**The share of P replaced by As at which B2PN (P3m1) reaches a given lattice parameter a**

Search for the share of P replaced by As that brings the lattice parameter a of B2PN (P3m1) to 2.935 Å, within 0.006 Å. The values are calculated with PBE in CP2K. Only the following settings are available: 0, 33.3, 66.7 and 100 %.

First run: 66.7 %, giving 2.974 Å.

This is too high. One run does not show the direction. A second run at 33.3 % gives 2.935 Å. The result is close enough to the target 2.935 Å. No further run is needed.